Finding the pressure that gives Nb4AlC3 (P6_3/mmc) a set mean nearest-neighbour distance

Goal: a mean nearest-neighbour distance of 2.2699 Å ± 0.0010 Å for Nb4AlC3 (P6_3/mmc), by varying the pressure. Calculations: PET-OMat-S, UPET. Runs are possible only at 0, 2, 4 and 8 GPa.

The run at 0 GPa comes out at 2.2934 Å. So far the value is too high, and pressure usually brings the atoms closer together. This points to 2 GPa, giving 2.2871 Å. A linear estimate puts the target at about 7.5 GPa, so 8 GPa is next and gives 2.2695 Å. This is within the tolerance of the target, so the search ends.

Each run described so far appears below, first to last.

```
pressure (GPa),mean nearest-neighbour distance (Å)
0,2.2934
2,2.2871
8,2.2695
```